The pressure at which ZrO2 (P4_2/nmc) attains a specified lattice parameter c

The lattice parameter c of ZrO2 (P4_2/nmc) is to be brought to 5.1524 Å, within 0.0040 Å, by adjusting the pressure. All runs use PBEsol in Quantum ESPRESSO. The runs were restricted to 0, 2, 4 and 6 GPa, and no other settings can be evaluated.

The run at 0 GPa returns 5.1783 Å. At this stage the result is too high. It is known that pressure usually shortens the lattice parameters. The search therefore moves to 2 GPa, where the value is 5.1519 Å. This lies within the tolerance, and the search ends here. Interpolation between the calculated points gives about 1.96 GPa for a value of exactly 5.1524 Å.